The question is which of 10 crystals that contain lanthanum has a formation energy within 0.070 eV/atom of -1.450 eV/atom. Calculations with PBEsol in VASP 6.6.1 are made for one candidate after another. Earlier calculations give the mean nearest-neighbour distance of every candidate. These values are collected in the table below.

\begin{tabular}{lrr}
\hline
candidate & structure & mean nearest-neighbour distance (Å) \\
\hline
La2GaAu4Sb & R-3m & 2.90 \\
RbLaSe2 & R-3m & 3.11 \\
LaNiO3 & R-3c & 2.02 \\
KLaRuSnO6 & F-43m & 2.14 \\
La2CrSnO6 & P4/mmm & 2.11 \\
LaAuO3 & cubic perovskite & 2.22 \\
LaScO3 & P-6m2 & 2.21 \\
LaWN3 & R3c & 2.03 \\
LaCuO2 & P6\_3/mmc & 1.95 \\
La2Zn3Ni3PdGe3 & P3m1 & 2.60 \\
\hline
\end{tabular}

Among crystals that contain lanthanum, a larger mean nearest-neighbour distance mostly goes with a higher formation energy, as earlier results show. The search uses this to choose the next candidate.

The first calculation is for La2CrSnO6. It yields a formation energy of -2.492 eV/atom. Being below the target, this calls for a candidate with a larger mean nearest-neighbour distance. La2Zn3Ni3PdGe3, at 2.60 Å, gives -0.492 eV/atom. The result is above the target. The next candidate, KLaRuSnO6, has a smaller mean nearest-neighbour distance of 2.14 Å and gives -1.891 eV/atom. A straight line through the last two points indicates a mean nearest-neighbour distance of about 2.29 Å, and LaAuO3, whose mean nearest-neighbour distance of 2.22 Å is the nearest among the rest, returns -1.493 eV/atom. The result meets the target of -1.450 eV/atom within the tolerance. This crystal is the one sought, and the search ends after four runs.